The task is to find which of 13 crystals of three elements has an entropy at 298 K of 26.25 J/(K·mol of atoms), to within 1.00 J/(K·mol of atoms). Calculations with PET-OMAD-S in UPET give the entropy at 298 K of one candidate at a time. Earlier calculations supply the volume per atom for all candidates, and the table below lists them.

| candidate | structure | volume per atom (Å³) |
|---|---|---|
| TiAlN2 | P-4m2 | 11.25 |
| Al2CuAg | P2/m | 14.74 |
| Sc4BiSb3 | Pm-3m | 24.85 |
| Ca2TeS | P4/mmm | 26.97 |
| ScGaPd2 | Heusler | 15.57 |
| MgZnO2 | R3m | 11.87 |
| Ti3TaC4 | Pm-3m | 10.16 |
| RuOsSi2 | P4/mmm | 12.49 |
| Ga4As3N | P-43m | 19.40 |
| CdCO3 | R-3c | 11.43 |
| CaPbF4 | P4/mmm | 15.15 |
| ZnHgS2 | P-4m2 | 22.04 |
| YTlS2 | R-3m | 25.03 |

For crystals of three elements, earlier results link a larger volume per atom to a higher entropy at 298 K in most cases, and the search relies on this link.

1. We begin with Ca2TeS and obtain 36.75 J/(K·mol of atoms).
2. To bring the result down, the next candidate is Ga4As3N, whose volume per atom of 19.40 Å³ is smaller. It gives 30.05 J/(K·mol of atoms).
3. A straight line through the last two results puts the target at a volume per atom of about 15.11 Å³. Of the candidates left, CaPbF4 comes nearest with 15.15 Å³, and it gives 30.31 J/(K·mol of atoms).
4. Contrary to the rule of thumb, CaPbF4 takes the result further from the target. The volume per atom evidently does not decide everything, and we continue. Since the value is too high, the search moves to RuOsSi2, whose volume per atom is smaller at 12.49 Å³. Its result is 26.01 J/(K·mol of atoms).

This matches the target of 26.25 J/(K·mol of atoms), and the search stops after four runs.